Among 10 crystals of three elements, the aim is to find one with a minimum direct gap of 1.009 eV, within 0.060 eV. The minimum direct gap is calculated with vdW-DF-cx in VASP 6.6.1, one candidate at a time.

For each candidate, earlier calculations provide the formation energy. They are summarised below.

| candidate | structure | formation energy (eV/atom) |
|---|---|---|
| NbAg3Se4 | P-43m | −0.3142 |
| GaInN2 | P3m1 | −0.2589 |
| ScAuO2 | R-3m | −2.3392 |
| NbCu3Se4 | P-43m | −0.4511 |
| Mo2SeS3 | P3m1 | −0.9608 |
| ScAuSe2 | R-3m | −0.9626 |
| Si3Ge5Sn2 | Imm2 | 0.0556 |
| GeSb2Se4 | R3m | −0.2627 |
| HgPbS2 | P-4m2 | −0.2280 |
| InAlN2 | R-3m | −0.5432 |

Earlier results for crystals of three elements show that the formation energy and the minimum direct gap mostly move in opposite directions. This trend guides the choice of candidates. The search starts with NbAg3Se4, which gives 1.743 eV. The value exceeds the target, so the search moves to a higher formation energy. The next candidate, Si3Ge5Sn2, has 0.0556 eV/atom. It yields 0.209 eV. Drawing a straight line through the two latest results gives a formation energy of roughly −0.1373 eV/atom. Among those left, HgPbS2 lies nearest, at −0.2280 eV/atom. It yields 0.975 eV. It meets the target of 1.009 eV within the tolerance. The search ends after three runs.